### Setting the density of RuO4 (P-43n) through the biaxial strain in the (111) plane

Which biaxial strain in the (111) plane brings the density of RuO4 (P-43n) to 3.644 g/cm³? We accept anything within 0.010 g/cm³. To find out, we run rev-vdW-DF2 in VASP 6.6.1. Nothing between the listed points is computed. The available settings are -2.4, -1.2, 0, +1.2 and +2.4 %.

The search begins at 0 %, which gives 3.587 g/cm³. The value came out too low. What we know is that stretching a crystal usually lowers its density. So -2.4 % is the sensible next step. It gives 3.710 g/cm³.

Draw a straight line through the last two runs. It hits the target at about -1.1 %. The nearest setting we can use is -1.2 %, and it gives 3.647 g/cm³. The target of 3.644 g/cm³ is met. The setting is -1.2 %, with 3.647 g/cm³.